## A target effective electron mass among crystals that contain antimony

One at a time, 14 crystals that contain antimony are calculated with PBE+D3(BJ) in VASP until one shows an effective electron mass of 0.22 mₑ, within 0.03 mₑ. Earlier calculations provide the band gap for every candidate, as collected in the following table.

| candidate | structure | band gap (eV) |
|---|---|---|
| TaSbC2 | R3m | 0.732 |
| Al2SbAs | P3m1 | 0.343 |
| Cu2BiSbO4 | P2_1/m | 0.541 |
| SbSBr | Pnma | 1.623 |
| BiSbS2I2 | Pmc2_1 | 1.592 |
| Sb3As5O12 | P1 | 3.214 |
| LiSbNF | R3m | 1.376 |
| Sb2I3Cl3 | P31m | 2.189 |
| BiSbSe2S | R3m | 0.376 |
| Sb2TeSeS | P2/m | 0.381 |
| SbAsF6 | Pm | 4.679 |
| ScSb3Te5Se | Pm | 0.407 |
| BiSb3Se5S | Cm | 0.317 |
| NaSbI2Cl2 | P3m1 | 1.419 |

Earlier results for crystals that contain antimony show that those with a larger band gap mostly have a larger effective electron mass, which guides the choice among these candidates.

Calculated first, BiSbS2I2 gives 0.32 mₑ.

Next, because the value is too high, comes LiSbNF, whose band gap of 1.376 eV is smaller. Its result is 0.71 mₑ.

With LiSbNF, the result moved further from the target, against the guide, so the band gap alone does not settle the matter. The search goes on. Since the result is too high, the next candidate has a smaller band gap. This is BiSb3Se5S, at 0.317 eV, and it gives 0.14 mₑ.

A straight line through the last two results puts the target at a band gap of about 0.466 eV. Of those left, ScSb3Te5Se comes nearest (0.407 eV), and it gives 0.23 mₑ.

Since this is within the tolerance of the target value, this crystal is the one that was looked for, found after four runs.